The question is which of 11 crystals that contain cadmium has a formation energy of -1.292 eV/atom, within 0.070 eV/atom. The formation energy is calculated with r2SCAN in VASP, one candidate at a time.

Here are the mean nearest-neighbour distances of the candidates, taken from calculations done before:

| candidate | mean nearest-neighbour distance (Å) |
|---|---|
| CdPb3Te3Se (Pmmm) | 3.100 |
| Zn3CdO4 (R3m) | 1.987 |
| Zn3Cd2Se2S3 (R3m) | 2.390 |
| ZnGa4CdSe8 (C2) | 2.438 |
| Cd3PbTe4 (P-43m) | 2.895 |
| ZnCd3O4 (Pm-3m) | 2.319 |
| Al2CdS2O2 (Imma) | 2.139 |
| ZnCdSi2O6 (R3) | 1.837 |
| CdPbSeS (I-4m2) | 2.748 |
| MgZnCdO3 (P1) | 1.997 |
| Sc2CdSnO6 (P-6m2) | 2.049 |

A rule of thumb from earlier work on crystals that contain cadmium: where the mean nearest-neighbour distance is larger, the formation energy is mostly higher. This guides the choice here.

1. I started with CdPbSeS, which gives -0.637 eV/atom.
2. We are above the target, so I chose Zn3Cd2Se2S3, which has a smaller mean nearest-neighbour distance (2.390 Å). The calculation gives -0.843 eV/atom.
3. That is too high, so the next candidate should have a smaller mean nearest-neighbour distance: Al2CdS2O2, with 2.139 Å. It gives -1.727 eV/atom.
4. Fitting a straight line to the last two results gives a mean nearest-neighbour distance of about 2.263 Å. The remaining candidate closest to that is ZnCd3O4 (2.319 Å), and it comes out at -1.257 eV/atom.

So this crystal is the one, found after four runs.